## Finding the pressure that gives Hf2TiRuN4 (Pmmm) a target lattice parameter a

For Hf2TiRuN4 (Pmmm), we search for the pressure that gives a lattice parameter a of 3.132 Å within 0.001 Å, using PET-OMat-S in UPET. A run is possible at 0, 2, 4 and 6 GPa, and at no setting in between or beyond.

The first run, at 0 GPa, gives 3.148 Å. The current value is too high, and pressure usually shortens the lattice parameters. The search therefore continues with 4 GPa, where it finds 3.132 Å. This value falls within the tolerance of the target, so the search ends here after two runs.